## On the biaxial strain in the (10-10) plane needed for a given in-plane stress in MgCo6Ge6 (P6/mmm)

Calculations with PBE in the unnamed plane-wave code are used to find at which biaxial strain in the (10-10) plane the in-plane stress of MgCo6Ge6 (P6/mmm) comes to 2.8 GPa, within 0.3 GPa. Runs could be performed at -1, -0.5, +0.5 and +1 % and at no other settings.

A first calculation at +1 % gives 3.4 GPa.

The value so far was too high. Since more stretching needs more tensile stress, the next run moved to −0.5 %, which gave −1.8 GPa.

The runs at −0.5 % and +1 % lie on either side of the target. At +0.5 %, between them, the value is 1.7 GPa.

The search therefore ends without a match. Its closest result is 3.4 GPa, obtained with +1 %. The target of 2.8 GPa lies between the results for +0.5 % and +1 %, and a straight line through them would reach it at roughly +0.82 %.